Locating a crystal with a specified density among crystals of space group R-3m that contain sulfur

To find a crystal among 14 crystals of space group R-3m that contain sulfur with a density of 6.988 g/cm³, within 0.100 g/cm³, the candidates were calculated one by one with PBEsol, using VASP.

For all candidates, the mean atomic mass had already been established. It is listed below.

| candidate | mean atomic mass (u) |
|---|---|
| Sn5Se2S3 | 85 |
| CsLuS2 | 93 |
| Cs2HgS2O6 | 57 |
| AuSbS2 | 96 |
| SrPb3Se2S2 | 116 |
| ScTlS2 | 78 |
| RbSmS2 | 75 |
| Mg8Te3Se4S | 58 |
| NaLaS2 | 57 |
| Ti3Pb2S2 | 89 |
| Li4Fe3CoS8 | 32 |
| Au2S3I | 103 |
| Ni2SeS | 57 |
| CsLaS2 | 84 |

Previous results for crystals of space group R-3m that contain sulfur indicated that the mean atomic mass and the density mostly rose together, with a higher mean atomic mass usually meaning a higher density. This informed the selection.

1. The first candidate was Cs2HgS2O6, whose density came out as 5.327 g/cm³.
2. Since the result was too low, the next candidate was chosen with a higher mean atomic mass. This was CsLaS2 (84 u), which gave 4.425 g/cm³.
3. Contrary to the rule of thumb, CsLaS2 moved the result away from the target. The mean atomic mass evidently did not decide the outcome on its own, and the search went on. As the result lay below the target, SrPb3Se2S2 was taken next for its higher mean atomic mass of 116 u, and it gave 7.036 g/cm³.

With this result the crystal being looked for had been found, after three runs.